Target: a formation energy of -0.28 eV/atom, within 0.07 eV/atom. The candidates are 15 crystals that contain cadmium. Their formation energy is calculated one by one with PBEsol+D3 in SIESTA 5.4.2.

Earlier calculations give the volume per atom of each candidate. The table lists them.

```
candidate                 volume per atom (Å³)
CdAg2SnS4 (I-42m)                       23.380
K3CdH5 (I4/mcm)                         17.525
MgCdTe2 (I-42d)                         33.397
Mg2ZnCdO4 (Pm)                          12.739
ZnCd3SeS3 (R3m)                         23.205
CdSnO2 (P4mm)                           16.197
Cd2HgTe3 (Pm)                           33.541
Cd2TeSe (Pmn2_1)                        30.300
Cd2HgTe2Se (I-4m2)                      31.899
MgCd3Se2S2 (P3m1)                       25.076
KCdF3 (cubic perovskite)                16.708
Cd4Te3S (Pmm2)                          30.821
Cd5Se2S3 (R3m)                          25.703
MgCdSe2 (I-42d)                         26.931
ZnCdSi2As4 (I-4)                        22.390
```

The candidates are crystals that contain cadmium. For such crystals that contain cadmium, earlier results link a larger volume per atom with a higher formation energy in most cases. The choice relies on this link. The opening candidate is CdSnO2, with a result of -1.09 eV/atom. That is too low. The next candidate has a larger volume per atom. It is CdAg2SnS4, with a volume per atom of 23.380 Å³. It gives -0.42 eV/atom. A linear estimate from the last two results points to a volume per atom near 24.881 Å³. The closest candidate left is MgCd3Se2S2, with 25.076 Å³. Its result is -0.81 eV/atom. Against the rule of thumb, MgCd3Se2S2 moved the value away from the target. The volume per atom does not settle everything. The search carries on. Since we are below the target, the next candidate should have a larger volume per atom. We choose Cd2TeSe, whose volume per atom is 30.300 Å³, and get -0.38 eV/atom. Linear estimate: the target lies at a volume per atom of about 31.515 Å³. Among those left, Cd2HgTe2Se is closest, with 31.899 Å³. It gives -0.27 eV/atom. It matches the target of -0.28 eV/atom. The search stops after five runs.